**Crystals of three elements screened for a target band gap**

This search covers 10 crystals of three elements. The goal is a band gap of 3.047 eV, within 0.200 eV. Candidates are calculated one at a time with mBJ in VASP. The structures used here come from an earlier relaxation with r2SCAN.

For all candidates, the mean atomic mass is known in advance. It is listed below.

<table>
<tr><th>candidate</th><th>structure</th><th>mean atomic mass (u)</th></tr>
<tr><td>CaWSe4</td><td>I4_1/a</td><td>90.0</td></tr>
<tr><td>Zn3Se2S</td><td>Cmc2_1</td><td>64.4</td></tr>
<tr><td>PdPtTe4</td><td>P2_1/c</td><td>135.3</td></tr>
<tr><td>Li3Cu5O4</td><td>C2</td><td>33.5</td></tr>
<tr><td>CaZrO3</td><td>Cmcm</td><td>35.9</td></tr>
<tr><td>SiSn3O8</td><td>Immm</td><td>42.7</td></tr>
<tr><td>Zr2Al2O7</td><td>C2/m</td><td>31.7</td></tr>
<tr><td>CdGeN2</td><td>I-42d</td><td>53.3</td></tr>
<tr><td>LiGaO2</td><td>I4_1/amd</td><td>27.2</td></tr>
<tr><td>TiGeO4</td><td>Cmmm</td><td>30.7</td></tr>
</table>

For crystals of three elements, earlier results link two properties. A higher mean atomic mass mostly comes with a smaller band gap. We pick candidates with this in mind. We begin with CaZrO3, which gives 4.641 eV. Too high. We move to a higher mean atomic mass and choose Zn3Se2S (64.4 u). The result is 3.156 eV. The result is close enough to the target. This crystal is the answer.